Goal: find, among 12 crystals of space group P4/mmm, a crystal whose elastic constant C44 is within 6 GPa of 102 GPa. The elastic constant C44 of each candidate is calculated separately with PBE in VASP.

For each candidate, the volume per atom is known from earlier calculations:

| candidate | volume per atom (Å³) |
|---|---|
| Mn6Ga2CN | 10.89 |
| Sc3AlN4 | 10.90 |
| Al2CuRu | 13.47 |
| GaH2F | 11.76 |
| LiInS | 22.32 |
| Li4PbSe2I2 | 28.31 |
| Rb2Sn2O5 | 16.96 |
| Rb2IBr | 41.10 |
| Cs2GePbCl6 | 34.26 |
| ZrTiC2 | 11.74 |
| Cs2BrCl | 39.75 |
| HfVCN | 10.76 |

For crystals of space group P4/mmm, earlier results indicate that the elastic constant C44 is mostly lower where the volume per atom is larger. The choice of candidates follows this trend.

Candidate 1, HfVCN, yields 164 GPa. Too high. Next is LiInS, whose volume per atom is larger at 22.32 Å³. Result: 9 GPa. Joining the last two results by a straight line gives a volume per atom of roughly 15.38 Å³. Among those left, Rb2Sn2O5 is nearest at 16.96 Å³. It yields 31 GPa. To bring the value up, Mn6Ga2CN is chosen for its smaller volume per atom of 10.89 Å³. It yields 102 GPa. This crystal fits the requirement within the tolerance, which completes the search after four runs.